**Tuning the density of Ru3Mo (P3m1) by strain along [0001] under uniaxial stress**

We looked for the strain along [0001] under uniaxial stress at which Ru3Mo (P3m1) has a density of 11.669 g/cm³, to within 0.010 g/cm³, using r2SCAN in VASP 6.6.1. The possible settings were 0, +1, +2 and +3 %, and runs were restricted to these.

A first run was made at +1 % and gave 11.696 g/cm³. Because stretching a crystal usually lowers its density and the last result was too high, the next setting followed directly: +3 %. Its run gave 11.564 g/cm³. The target lay between the results at +1 % and +3 %, so the next run was at +2 %, between the two. It gave 11.630 g/cm³. Neither +1 % nor +2 % gave a result within the tolerance, although 11.669 g/cm³ lay between their results and no setting exists between them. The nearer one was +1 %, at 11.696 g/cm³. Interpolating linearly gave roughly +1.4 % for the target.

All runs described above are listed below in the order in which they were made.

```
strain (%)  density (g/cm³)
1                    11.696
3                    11.564
2                    11.630
```